### Screening crystals of space group R-3m that contain phosphorus by Fermi velocity

Here the goal is a Fermi velocity of 9.22 ×10⁵ m/s, to within 0.06 ×10⁵ m/s, among 8 crystals of space group R-3m that contain phosphorus. I did the calculations one by one with PBE in SIESTA 5.4.2.

I collected the volume per atom of the candidates from earlier calculations in this table:

```
candidate  volume per atom (Å³)
InBP2                     16.22
MgHfP2                    18.96
AlInP2                    19.04
GaInP2                    19.57
Al2AsP                    17.70
Zn2PBr                    19.32
Ca2P                      33.78
Ag2PSe                    19.48
```

In earlier results for crystals of space group R-3m that contain phosphorus, the ones with a larger volume per atom mostly had a lower Fermi velocity, which is what I used here.

I began with Ca2P. Its Fermi velocity comes out at 3.29 ×10⁵ m/s.

To bring the value up, Al2AsP is chosen for its smaller volume per atom (17.70 Å³). Result: 7.06 ×10⁵ m/s.

That is too low. The next candidate has a smaller volume per atom. It is InBP2, at 16.22 Å³, and it gives 9.20 ×10⁵ m/s.

This crystal is the one I was searching for.